The goal is a maximum atomic spin moment of 3.296 μB, within 0.040 μB. The candidates are 12 crystals of space group P4/mmm that contain palladium. We compute them one by one using r2SCAN in VASP. The table below lists the volume per atom for each candidate. These values come from earlier calculations.

\begin{tabular}{lr}
\hline
candidate & volume per atom (Å³) \\
\hline
FePd & 13.703 \\
Mn2Pd5Pt & 14.907 \\
MnCoPd6 & 14.567 \\
MnNi6Pd & 11.518 \\
MnPd & 15.067 \\
FeNi2Pd & 12.108 \\
Mn2CoPd & 13.413 \\
FeNi6Pd & 11.299 \\
MnFe2PdPt2 & 14.220 \\
MnFePd6 & 14.625 \\
Fe2CoNi4Pd & 11.504 \\
FePd3 & 14.375 \\
\hline
\end{tabular}

For crystals of space group P4/mmm that contain palladium, a larger volume per atom mostly goes with a larger maximum atomic spin moment. That is what earlier results show. So it guides which candidate we pick.

The first candidate is MnFe2PdPt2. Its maximum atomic spin moment comes out at 4.000 μB. Too high. We move to FeNi2Pd, whose volume per atom is smaller at 12.108 Å³. That gives 3.308 μB. This is close enough to 3.296 μB. So this crystal is the one we wanted.